Which pressure gives AlRu (CsCl type) the wanted volume per atom

The aim is to find the pressure at which AlRu (CsCl type) has a volume per atom of 12.86 Å³, to within 0.03 Å³. Calculations use PET-OMAD-S in UPET. Runs are possible only at 0, 2.5, 5 and 10 GPa, so the answer is limited to these settings.

At 10 GPa, the first result is 12.58 Å³.

Setting 2.5 GPa is tried next and gives 13.00 Å³. The choice follows from the last result being too low, since pressure lowers the volume per atom.

A straight line through the last two runs reaches the target at about 5.0 GPa. The nearest available setting is 5 GPa, which gives 12.85 Å³.

That meets the target of 12.86 Å³ within the tolerance. The search ends after three runs.